We want the thickness of a film with (100) faces at which the mean nearest-neighbour distance of W2MoSi6 (C2/m) reaches 2.560 Å, within 0.003 Å. CHGNet 0.3.0 calculations in the chgnet package answer this. Our data set gives results at 3.9, 7.8, 11.7 and 15.7 Å only.

Run one uses 7.8 Å and yields 2.549 Å. We fall short of the target. A second run at 15.7 Å shows the direction. It gives 2.576 Å. The target lies between the results at 7.8 Å and 15.7 Å. So we try 11.7 Å, between the two. It gives 2.562 Å. We are within the tolerance now, and the search stops after three runs.